## Share of Sb replaced by As needed for a chosen Young's modulus in Al3GaSb4 (P-43m)

I want the share of Sb replaced by As at which the Young's modulus of Al3GaSb4 (P-43m) reaches 85 GPa, within 2 GPa. I calculate it with PET-MAD-S 1.6 in UPET. I have no settings other than 0, 25, 50, 75 and 100 % to work with.

Starting point 25 %. Result: 76 GPa. That is below the target. I cannot yet tell the direction, so I run 75 % as well. Result: 91 GPa.

A straight line through the last two runs reaches the target at about 55 %. The nearest setting available is 50 %, which gives 84 GPa. That is within the tolerance, so I stop here.